## Finding a crystal with a given minimum direct gap among crystals that contain zinc

The search covers 11 crystals that contain zinc, with the goal of a minimum direct gap of 0.772 eV within 0.070 eV. One candidate at a time is calculated with HSEsol, run in VASP 6.6.1. The geometries of the crystals come from an earlier relaxation with LDA.

Each candidate's mean atomic mass, which is already available, is given in the table below.

```
candidate,structure,mean atomic mass (u)
Zn6Te2SeS3,P3m1,68.6
Zn4TeSe3,Cm,78.3
Zn3Hg2Te4Se,Imm2,118.7
ZnHgSe2,R3m,106.0
ZnHgSe2,P-4m2,106.0
ZnHgTeS,R3m,106.4
ZnGa2Se2S2,Cmm2,61.0
Sc2ZnSe2S2,Cmm2,53.9
Zn3TeS2,P3m1,64.6
Zn6TeSe5,R3,76.2
HgZnTe2,R3m,130.3
```

Previous work on crystals that contain zinc indicates that a higher mean atomic mass usually accompanies a smaller minimum direct gap. This relation helps decide which candidate to try next.

The first candidate is Zn3Hg2Te4Se, and its minimum direct gap comes out as 0.931 eV. To bring the value down toward the target, we move to a higher mean atomic mass with HgZnTe2, whose mean atomic mass is 130.3 u. Its result is 0.808 eV. With a result of 0.808 eV, HgZnTe2 meets the target of 0.772 eV. The search took two runs.